This section follows a search through 8 crystals of space group Amm2 for a volume per atom of 26.9 Å³, with a tolerance of 0.5 Å³, where each candidate was calculated in turn with PW91 in GPAW. The candidates are listed below together with their mean atomic mass, known in advance.

```
candidate   mean atomic mass (u)
HfTiSn2O6                   56.0
Zn3CdSe4                    78.1
Al2In2As3P                  67.4
HfTiPb2O6                   73.7
Al3InAs3P                   56.4
HfTiGe2O6                   46.8
GaIn3SbAs3                  95.1
Al4As3P                     45.5
```

The choice of candidates was guided by a trend seen earlier for crystals of space group Amm2: where the mean atomic mass is higher, the volume per atom is mostly larger as well.

The search begins with HfTiSn2O6, which gives a volume per atom of 13.9 Å³. To raise the value, the search moves to a higher mean atomic mass and takes GaIn3SbAs3 (95.1 u), which gives 29.6 Å³. To bring the value down, the search moves to a lower mean atomic mass and takes Zn3CdSe4 (78.1 u), which gives 26.2 Å³. After three runs, the search closes without finding the crystal. The rule that guided it, applied to the values obtained, calls for a mean atomic mass from 78.1 u to 95.1 u, but no remaining candidate has a mean atomic mass in that range. The closest value came from Zn3CdSe4, which gave 26.2 Å³.